### Solution: the share of Ga replaced by In needed for a given mean nearest-neighbour distance of GaAs (zinc blende)

We look for the share of Ga replaced by In that brings the mean nearest-neighbour distance of GaAs (zinc blende) to 2.5132 Å, allowing a deviation of 0.0060 Å. Each run uses PET-OMat-S+D3(BJ) in UPET 0.3.1. Only the settings 0, 25, 50, 75 and 100 % are available for the runs, so the answer has to be one of these.

We start at 0 %. The result is 2.4617 Å. Next comes 25 %, which gives 2.4957 Å. It is chosen because the first run, made at the extreme setting, gave a value that was too low, so only settings on the opposite side are left to try. We are moving the right way but have not arrived yet, so we continue to 50 %. The result is 2.5239 Å. The search ends without a match. The results for 25 % and 50 %, which sit next to each other among the available settings, lie on either side of 2.5132 Å, and neither is within the tolerance. The best of them is 50 % with 2.5239 Å. A straight line between them meets the target near 41 %.